Among 8 crystals that contain zinc, one is sought whose minimum optical phonon frequency equals 115.7 cm⁻¹ within 2.0 cm⁻¹. The candidates are calculated one after the other with PET-OMat-S in UPET 0.3.1.

The values of bulk modulus from earlier calculations are collected in the following table.

| candidate | bulk modulus (GPa) |
|---|---|
| ZnAg3 (Cmmm) | 86.38 |
| Zn6Te3SeS2 (P31m) | 51.47 |
| ZnIn3Pt2 (R3m) | 88.28 |
| Ti4ZnGaC2 (P-6m2) | 121.55 |
| MgMnZnN3 (Cc) | 135.93 |
| Zn4CdSe3S2 (I-4m2) | 57.60 |
| ZnInAsTe (R3m) | 44.16 |
| Zn2HgSe2S (I-4m2) | 54.04 |

Earlier results for crystals that contain zinc show that those with a higher bulk modulus mostly have a higher minimum optical phonon frequency. This guides the choice of candidates.

The first candidate is Ti4ZnGaC2, whose minimum optical phonon frequency comes out as 76.9 cm⁻¹. The value is too low. Taking MgMnZnN3 next, whose bulk modulus is 135.93 GPa and thus higher, gives 116.0 cm⁻¹. MgMnZnN3 meets the target with 116.0 cm⁻¹, after two runs in total.